## Film height of ZrHfSeS3O2 (single layer) as a function of biaxial strain in its plane

The question here is at which biaxial strain in its plane the film height of ZrHfSeS3O2 (single layer) comes within 0.009 Å of 6.368 Å. I answered it with PBE calculations in GPAW 26.7.0. Only the settings -2, -1, 0, +1 and +2 % are open to calculation here.

A first calculation at 0 % gives 6.273 Å. That is too low, and one run does not show which way to go, so I made a second run at -1 %. It gives 6.319 Å. Taking the last two runs and joining them by a straight line gives about -2.1 % for the target. Running -2 %, the closest available, gives 6.364 Å. This is within the tolerance, so I ended the search here.